## Finding the volume per atom that gives CeO2 (fluorite) a desired band gap

We want to find the volume per atom at which CeO2 (fluorite) has a band gap of 2.05 eV, to within 0.01 eV, using r2SCAN+D4 calculations in VASP 6.6.1. Calculations are available only at the following settings: 12.783, 13.05, 13.194, 13.316, 13.355, 13.396, 13.582 and 13.848 Å³.

We begin at 13.582 Å³ and obtain 2.12 eV. The value is above the target, but a single run does not show the direction, so we try 13.316 Å³ next and obtain 2.18 eV. The last two runs, joined by a straight line, suggest about 13.892 Å³. We therefore try 13.848 Å³, the nearest available setting, which gives 2.05 eV. That is close enough to the target of 2.05 eV, and the search stops.

It is useful to see these runs side by side, so the table below repeats each of them in the order in which it was made.

| volume per atom (Å³) | band gap (eV) |
|---|---|
| 13.582 | 2.12 |
| 13.316 | 2.18 |
| 13.848 | 2.05 |